Among 14 crystals that contain ruthenium, we seek one whose Debye temperature is 430.69 K, to within 10.00 K. Each candidate is calculated in turn with PET-OMAD-S, using UPET 0.3.1.

The mean atomic mass of each candidate is already known and is listed below.

| candidate | structure | mean atomic mass (u) |
|---|---|---|
| Al4RuOs | Cmmm | 66.5 |
| TaNb3Ru4Sb4 | P-43m | 112.6 |
| Ga2CoRu | P4/mmm | 74.9 |
| Al2CoRu | P4/mmm | 53.5 |
| CdRuBiP | R3m | 113.4 |
| Ti2RuMo | P4/mmm | 73.2 |
| PtRu2 | CdI2 type | 132.4 |
| Ti2TaRu3 | P4/mmm | 96.6 |
| RuSe2 | Pnnm | 86.3 |
| ZrNiRuSi2 | I-4m2 | 61.4 |
| RuWSi | half-Heusler | 104.3 |
| TiAlRu2 | Heusler | 69.2 |
| RuP4 | P2_1/c | 45.0 |
| Al8Ru3Os | Immm | 59.1 |

Among crystals that contain ruthenium, a higher mean atomic mass has mostly gone together with a lower Debye temperature in earlier results. We use this tendency to choose among the candidates.

The first calculation, for Ti2TaRu3, yields a Debye temperature of 389.18 K. The value lies below the target, which points to a crystal with a lower mean atomic mass. For RuSe2, with 86.3 u, the result is 393.17 K. As the result is too low, we proceed to Ga2CoRu, whose mean atomic mass of 74.9 u is lower. The calculation gives 424.74 K. This crystal is therefore the one sought, and the search ends here.